The strain along [010] under uniaxial stress is sought at which LaTiFe4Si4 (C2/m) has a density of states near the Fermi level of 0.848 states/eV per atom, to within 0.006 states/eV per atom. The density of states near the Fermi level is calculated with BLYP using SIESTA. Structural relaxation preceded these calculations and was carried out with PBE. Calculations are available only at the following settings: -1.5, 0, +1.5 and +3 %.

The search starts at +1.5 %, with a result of 0.864 states/eV per atom.

The result exceeds the target. To establish the direction, a second run is made at +3 %. It gives 0.835 states/eV per atom.

The target of 0.848 states/eV per atom falls between the results for +1.5 % and +3 %, which are neighbouring settings. Both results miss it by more than the tolerance. The nearest is +3 %, which gives 0.835 states/eV per atom. On a straight line between the two, the target corresponds to roughly +2.3 %.